# Tuning the density of AlGaPN (P3m1) by pressure

This section determines, by PBE+D3 calculations in GPAW, the pressure that brings the density of AlGaPN (P3m1) to 3.78 g/cm³ within 0.01 g/cm³. Calculations are available only at the following settings: 0, 1.5, 3 and 6 GPa.

At 0 GPa the calculation yields 3.71 g/cm³. It is known that pressure raises the density. With the present value too low, the next run uses 1.5 GPa and gives 3.76 g/cm³.

The last step fell short of the target. A run further along, at 6 GPa, yields 3.90 g/cm³. Bracket: 1.5 GPa to 6 GPa. Next run at 3 GPa: 3.81 g/cm³. Between the neighbouring settings 1.5 GPa and 3 GPa the result passes 3.78 g/cm³, yet both results lie outside the tolerance. The best available setting is 1.5 GPa, giving 3.76 g/cm³. A linear estimate puts the target at roughly 2.1 GPa.